Ti3PtSi4 (Pm): the strain along [001] under uniaxial stress is sought at which the density equals 6.472 g/cm³ within 0.005 g/cm³. Runs use MACE-MPA-0 in MACE. The available settings are limited to -4.5, -3, -1.5 and 0 %.

Starting at -4.5 %, the calculation gives 6.503 g/cm³.

The value is too high. Since stretching a crystal usually lowers its density, the next setting is -1.5 %, which gives 6.435 g/cm³.

The last two runs, joined by a straight line, put the target near -3.1 %. The run at -3 %, the closest setting available, gives 6.471 g/cm³.

The target is 6.472 g/cm³, and this result is within tolerance. The search ends after three runs.